## The maximum zone-centre phonon frequency without LO shift of ZrPtSi (half-Heusler) as a function of biaxial strain in the (001) plane: locating the target

We want the biaxial strain in the (001) plane at which the maximum zone-centre phonon frequency without LO shift of ZrPtSi (half-Heusler) comes to 270.91 cm⁻¹, give or take 0.90 cm⁻¹, and we are finding it with PBE in SIESTA 5.4.2. The available settings are -1.5, -1, -0.5 and 0 %, and nothing in between can be run.

First up is the run at -1 %, which gives 278.00 cm⁻¹.

Since the value is too high and one run can't show the direction, we checked -1.5 % as well, which gives 278.42 cm⁻¹.

The value moved away from the target, so the next run is on the other side, at -0.5 %, giving 270.79 cm⁻¹.

With 270.79 cm⁻¹ at -0.5 %, the target of 270.91 cm⁻¹ is met, and we stop there after three runs.